# Which of the films that contain antimony has the wanted ionisation energy?

We search 10 films that contain antimony for an ionisation energy of 4.72 eV, within 0.02 eV, calculating one candidate at a time with PBE in Quantum ESPRESSO. We already know the band gap of each candidate from previous calculations. The values are as follows.

```
candidate          crystal structure                    film  band gap (eV)
Li3Zn2SbO6(010)                 C2/m                   4.6 Å          2.107
GaBSb2(11-20)                    R3m                   4.1 Å          0.907
BiSb3Te3Se3(010)                  Cm                   4.2 Å          1.502
Ga5SbAs4(11-20)                  R3m                   4.1 Å          1.356
AlGaIn2Sb4(11-20)                R3m                   9.1 Å          0.773
In5Sb3As2(100)                 I-4m2                   9.2 Å          0.571
In3SbAsP(100)                      –  9 Å, As at the surface          0.564
GaInSbAs(100)                   Pmm2                  10.9 Å          0.427
Al3B3SbN5(11-20)                   –  9 Å, Sb at the surface          1.071
SrCaCu2Sb2(11-20)              P-3m1                   4.5 Å          0.989
```

Among films that contain antimony, a larger band gap mostly goes with a higher ionisation energy, according to earlier results. This guides our next pick. We begin the search with BiSb3Te3Se3(010) and obtain 4.97 eV. That is too high, so we turn to a crystal with a smaller band gap: Al3B3SbN5(11-20), with 1.071 eV. It gives 4.71 eV. This is the crystal we are looking for, so the search stops here.